**Identifying, among crystals with the wurtzite structure, a crystal with a given minimum direct gap**

To find which of 11 crystals with the wurtzite structure reaches a minimum direct gap of 5.11 eV to within 0.20 eV, candidates were calculated in turn using PBEsol as implemented in FLEUR. The mean atomic mass of each candidate is already known and is listed in the following table.

| candidate | mean atomic mass (u) |
|---|---|
| ZnO | 41 |
| ZnS | 49 |
| BeS | 21 |
| SiC | 20 |
| AlN | 20 |
| BeO | 13 |
| AgBr | 94 |
| MgO | 20 |
| LiBr | 43 |
| MgTe | 76 |
| BeSe | 44 |

In earlier results for crystals with the wurtzite structure, the minimum direct gap mostly falls as the mean atomic mass rises, and this relation guided which candidate came next.

Starting with ZnO, the calculation gives a minimum direct gap of 0.71 eV. As the value is below the target, BeO is chosen next for its lower mean atomic mass of 13 u, and it gives 7.48 eV. According to a linear estimate, the target corresponds to a mean atomic mass of about 23 u. The candidate closest to this among those left is BeS (21 u), with a result of 5.01 eV. Its result meets the target of 5.11 eV within the tolerance, which identifies it as the crystal sought.